## Strain along [001] under uniaxial stress and the mean nearest-neighbour distance of Pb2TeSe (P4mm)

Calculations with MACE-MPA-0 in MACE show at which strain along [001] under uniaxial stress the mean nearest-neighbour distance of Pb2TeSe (P4mm) comes to 3.063 Å, within 0.001 Å. The available settings are -1, -0.5, 0, +0.5 and +1 %. No others can be used.

The first run, at -0.5 %, gives 3.067 Å. The current result is too high. Because stretching a crystal usually moves its atoms apart, the search turned to -1 %, which gave 3.063 Å. The value falls within the tolerance. The search took two runs in all.